This search looked for the biaxial strain in the (0001) plane that brought the density of states near the Fermi level of Ti3Co3Si2Ge (P-62m) to 0.73 states/eV per atom, with a tolerance of 0.01 states/eV per atom, using PBE in GPAW. Only the settings -1.6, -0.8, 0, +0.8 and +1.6 % were available for the runs.

At +0.8 %, the first run gave 0.81 states/eV per atom. The result was too high. With only one point, the direction was unknown, so 0 % was tried next, and it gave 0.77 states/eV per atom. From the last two runs, a linear estimate placed the target near −0.80 %. The nearest available setting, −0.8 %, gave 0.73 states/eV per atom. This was within the tolerance of the target, and the search ended after three runs.